# Finding a target effective electron mass within crystals of three elements

Using PBE in CP2K, we calculate the effective electron mass of 14 crystals of three elements one by one until a value of 0.99 mₑ, within 0.02 mₑ, is found. The geometries were taken from a preceding relaxation with LDA.

The minimum direct gap of each candidate is known from earlier calculations and is listed in the following table.

| candidate | minimum direct gap (eV) |
|---|---|
| TaSbO5 (Pm) | 2.1 |
| HfTi3O8 (C222) | 2.3 |
| GaInSe3 (Cm) | 0.7 |
| Si5SnC6 (P3m1) | 2.4 |
| ZrHf3O8 (P-4m2) | 4.5 |
| Al5GaN6 (P31m) | 4.0 |
| Zn5CdTe6 (C222) | 0.6 |
| BaSnS2 (P2_1/c) | 1.8 |
| Zn4CdTe5 (I-4m2) | 1.3 |
| GeSn2N4 (P2_1/m) | 0.9 |
| AlIn3O6 (R3) | 2.1 |
| Cs2SnF6 (P-3m1) | 5.8 |
| ZrGeO4 (P2_1) | 3.4 |
| LaInO3 (P3m1) | 1.8 |

Among crystals of three elements, a larger minimum direct gap has mostly gone together with a larger effective electron mass in earlier results, and the choice of candidates is guided by this.

A first calculation for GeSn2N4 yields 0.16 mₑ. Since the result is too low, the next candidate should have a larger minimum direct gap. We choose ZrHf3O8, with 4.5 eV, and obtain 0.98 mₑ. ZrHf3O8 meets the target with 0.98 mₑ, after two runs.